KTaO3 (cubic perovskite): adjusting the biaxial strain in the (001) plane to set the density

The question is at which biaxial strain in the (001) plane the density of KTaO3 (cubic perovskite) reaches 6.67 g/cm³, within 0.03 g/cm³. I answered it with PET-OMat-S calculations in UPET 0.3.1. The set of possible settings is fixed: -2.4, -1.2, 0, +1.2 and +2.4 %.

Starting at 0 %, the result is 6.82 g/cm³.

So far the value is too high. The next setting follows from the fact that stretching a crystal usually lowers its density, which points to +1.2 %. Its result is 6.68 g/cm³.

This is close enough to 6.67 g/cm³, and the search ends after two runs.